In this exercise, we search 10 zirconium vacancies for one with a defect formation energy of 15.04 eV, to within 0.50 eV. Each candidate is calculated separately with PBE in VASP.

Earlier calculations give the outward shift of the neighbours of each candidate, listed in the table below.

| candidate | crystal structure | defect | mean outward shift of neighbours (Å) |
|---|---|---|---|
| ZrHfN2 | P4/mmm | Zr vacancy, cell of 31 atoms | 0.04 |
| Zr2SiGeO8 | I-4 | Zr vacancy (site 2 of 2), cell of 23 atoms | 0.14 |
| ZrCdSb2 | P3m1 | Zr vacancy, cell of 35 atoms | -0.03 |
| Zr2HfTiO8 | I-4 | Zr vacancy (4-fold site), cell of 23 atoms | 0.55 |
| ZrTi3Si4 | Pm | Zr vacancy, cell of 31 atoms | -0.12 |
| Ba2ZrTiO6 | Fm-3m | Zr vacancy, cell of 39 atoms | 0.13 |
| Zr2Rh3Mo | R-3m | Zr vacancy, cell of 23 atoms | -0.04 |
| Zr | hcp | Zr vacancy, cell of 35 atoms | -0.02 |
| ZrTa2Si6 | C222 | Zr vacancy, cell of 35 atoms | -0.11 |
| Zr3NbC4 | R-3m | Zr vacancy (site 2 of 2), cell of 31 atoms | 0.09 |

For zirconium vacancies, a larger outward shift of the neighbours mostly goes with a higher defect formation energy, according to earlier results. This helps us decide which candidate to try. For the Zr vacancy in Zr2SiGeO8, our first candidate, the calculation gives 16.56 eV. That is too high, so the next candidate should have a smaller outward shift of the neighbours: the Zr vacancy in Zr3NbC4, with 0.09 Å. It gives 8.80 eV. The last two results, joined by a straight line, point to an outward shift of the neighbours of about 0.13 Å. Among those left, the Zr vacancy in Ba2ZrTiO6 is closest at 0.13 Å. It gives 14.80 eV. The result is within the tolerance, and this crystal is the one the search was after.